Which of 13 crystals that contain sodium has an effective electron mass of 0.32 mₑ, within 0.03 mₑ? The effective electron mass is calculated with PBEsol in VASP, one candidate at a time.

For every candidate, the band gap is already available from previous calculations and is listed below.

```json
[
  {"candidate": "KNaBi8I2O12 (Immm)", "band gap (eV)": 1.9},
  {"candidate": "Na2CdS2 (Ibam)", "band gap (eV)": 1.7},
  {"candidate": "NaAsNCl (R3m)", "band gap (eV)": 1.1},
  {"candidate": "Ba3Na3BiP2 (P-6)", "band gap (eV)": 0.5},
  {"candidate": "Cs3NaI4 (Pm-3m)", "band gap (eV)": 3.2},
  {"candidate": "NaCrS2 (R-3m)", "band gap (eV)": 0.9},
  {"candidate": "K3NaTeSO8 (P3m1)", "band gap (eV)": 2.5},
  {"candidate": "NaLaTa2O7 (P4/mmm)", "band gap (eV)": 2.2},
  {"candidate": "NaLaHf2O6 (Pmm2)", "band gap (eV)": 3.7},
  {"candidate": "NaN3 (C2/m)", "band gap (eV)": 3.9},
  {"candidate": "KNaTeO3 (P3)", "band gap (eV)": 3.4},
  {"candidate": "Na6CdCl8 (Fm-3m)", "band gap (eV)": 4.1},
  {"candidate": "CsNa2CuS2 (P4mm)", "band gap (eV)": 0.5}
]
```

In earlier results for crystals that contain sodium, band gaps and effective electron masses mostly rise together: a larger band gap, a larger effective electron mass. The selection follows this trend.

We start with Na2CdS2 and obtain 0.23 mₑ. The value falls short of the target, so the next candidate has a larger band gap. KNaBi8I2O12, at 1.9 eV, gives 0.33 mₑ. This crystal matches the target value 0.32 mₑ, so the search stops after two runs.